# Finding the biaxial strain in the (110) plane that gives SrTiO3 (cubic perovskite) the right band gap

To settle which biaxial strain in the (110) plane yields a band gap of 4.03 eV for SrTiO3 (cubic perovskite), within 0.01 eV, a series of PBE0 calculations was run in Quantum ESPRESSO. The structures themselves were not optimized in this step but had already been relaxed with PBEsol. Runs are available at 0, +0.8, +1.6 and +2.4 % and at no other settings.

Starting at 0 %, the calculation returns 4.10 eV.

The search began at the edge of the range, where the result turned out too high. That narrowed the options to settings on one side only, and the following run, with +0.8 %, gives 4.03 eV. With that, the target of 4.03 eV is met within the tolerance, and two runs turned out to be enough.